**Finding the pressure that gives Li13Sn5 (P-3m1) a chosen lattice parameter a**

This search asks which pressure gives Li13Sn5 (P-3m1) a lattice parameter a of 4.529 Å, with a tolerance of 0.020 Å. The answer comes from a series of calculations with SevenNet-0 in SevenNet. Only 0, 3, 6 and 9 GPa are available as settings for the runs, and any answer must be chosen from among them.

Our first calculation, at 0 GPa, yields 4.700 Å. Since the result so far is too high and since pressure usually shortens the lattice parameters, the sensible next step is 3 GPa. Running it gives 4.574 Å. We moved the right way, but the target has not been reached yet. The next run, further on at 6 GPa, gives 4.467 Å. The target 4.529 Å lies between the results for 3 GPa and 6 GPa, which are neighbouring settings, yet neither result falls within the tolerance. The closer of the two is 3 GPa, with 4.574 Å. A straight line between the two results would reach the target at about 4.3 GPa.